SrCl2 (fluorite): setting the density by biaxial strain in the (001) plane

Target: a density of 3.01 g/cm³ for SrCl2 (fluorite), within 0.01 g/cm³. The setting varied is biaxial strain in the (001) plane, and each run uses LAK in VASP. The choice of setting is confined to 0, +1, +2 and +3 %.

Starting at 0 % gives 3.05 g/cm³.

With the result too high and given that stretching a crystal usually lowers its density, the search moves to +2 %: 2.97 g/cm³.

Drawing a straight line through the last two results gives about +1.0 %, so the next run is at +1 %, the nearest setting. It gives 3.01 g/cm³.

That meets the target of 3.01 g/cm³ within the tolerance, and the search stops after three runs.

The complete set of runs, listed in the order performed, is as follows.

| strain (%) | density (g/cm³) |
|---|---|
| 0 | 3.05 |
| 2 | 2.97 |
| 1 | 3.01 |